**Finding the strain along [110] under uniaxial stress that gives BaHg2As2 (I4/mmm) a chosen uniaxial stress**

The aim is to set the strain along [110] under uniaxial stress so that BaHg2As2 (I4/mmm) reaches a uniaxial stress of 0.8 GPa, to within 0.1 GPa. Calculations with PBEsol in Quantum ESPRESSO are used for this. Bear in mind that the runs are limited to -2.4, -1.2, +1.2 and +2.4 %.

We start at -2.4 %. The result is -1.0 GPa. The current value is too low. It is known that more stretching needs more tensile stress. This points towards -1.2 %, which gives -0.4 GPa.

Fit a straight line to the last two points. It meets the target at about +1.2 %. So the next run is at +1.2 %, the nearest setting, and gives 0.4 GPa. A straight line through the last two runs reaches the target at about +2.4 %. The nearest setting available is +2.4 %. It gives 0.8 GPa. That is close enough to 0.8 GPa. The search stops after four runs.